# Finding the biaxial strain in the (100) plane at which CdHg2S3 (Cm) reaches a wanted volume per atom

We look for the biaxial strain in the (100) plane at which CdHg2S3 (Cm) has a volume per atom of 23.99 Å³ (to within 0.03 Å³), using PBEsol+D3(BJ) in SIESTA 5.4.2. Runs can be performed at -3, -2, -1 and 0 %, but not at any intermediate setting.

Starting at 0 %, we obtain 24.21 Å³. Because stretching a crystal usually gives it more volume, a value that is too high points toward -2 %. That run gives 23.76 Å³. By a linear estimate the target lies near -1.0 %. The nearest setting we can use is -1 %, which gives 23.99 Å³. The run at -1 % gives 23.99 Å³ and meets the target, so the search ends after three runs.